# Looking through crystals that contain cobalt for a given longitudinal speed of sound

The aim is to find, among 9 crystals that contain cobalt, a crystal whose longitudinal speed of sound is 6.44 km/s within 0.05 km/s. We calculate one candidate after another, using PET-OMat-S in UPET. The following table summarises what earlier calculations tell us about the volume per atom of each candidate.

```
candidate           volume per atom (Å³)
TiCo4Ir2W (Amm2)                    12.7
Fe3Co4Pd (Pm)                       11.9
Al6Co2Ni (P-31m)                    13.7
Mn4GaCo2Si (P-4m2)                  11.5
VCo2SiGe (Cmcm)                     13.1
AlFeCo2 (P4/mmm)                    11.6
HfCo4Ge6 (I-42m)                    15.0
Al3CoNiCu (P3m1)                    12.3
Co2Pd5Pt (P4/mmm)                   14.4
```

Previous results for crystals that contain cobalt point to a simple trend, in which those with a larger volume per atom mostly have a lower longitudinal speed of sound. The choice of candidates follows this trend.

Al3CoNiCu goes first, with a longitudinal speed of sound of 6.25 km/s. That is too low, so next comes a crystal with a smaller volume per atom: Fe3Co4Pd, whose volume per atom is 11.9 Å³. It gives 5.44 km/s. Fe3Co4Pd takes us further from the target, which the rule of thumb does not predict. The volume per atom alone does not decide the outcome, so the search goes on. To bring the result up, we choose Mn4GaCo2Si, whose volume per atom is smaller at 11.5 Å³. The calculation gives 6.42 km/s. This is the crystal we were looking for, and the search ends here.